This part of the data set asks at which share of C replaced by Ge the longitudinal speed of sound of C (diamond) reaches 5.247 km/s, within 0.060 km/s. The answer comes from calculations with LDA in CP2K. The settings covered by the runs are 0, 25, 50, 87.5 and 100 %. No other settings can be checked with this data.

The search starts at 25 %, where the result is 10.711 km/s. This is too high. With one run it is not yet clear which way to go, so a second run is made at 50 %. It gives 8.292 km/s.

Drawing a straight line through the last two results puts the target near 81 %. The closest setting that can be used is 87.5 %, and it gives 5.444 km/s. Moving further in the same direction, the run at 100 % gives 5.131 km/s. The results for 87.5 % and 100 % bracket the target of 5.247 km/s. These are neighbouring settings, and neither gives a result inside the tolerance. The best available is 100 %, which gives 5.131 km/s. Drawing a straight line between the two results, the target would be reached at about 95 %.

Below, the runs described in this section are gathered in one table, kept in the order in which they were made.

| share replaced (%) | longitudinal speed of sound (km/s) |
|---|---|
| 25 | 10.711 |
| 50 | 8.292 |
| 87.5 | 5.444 |
| 100 | 5.131 |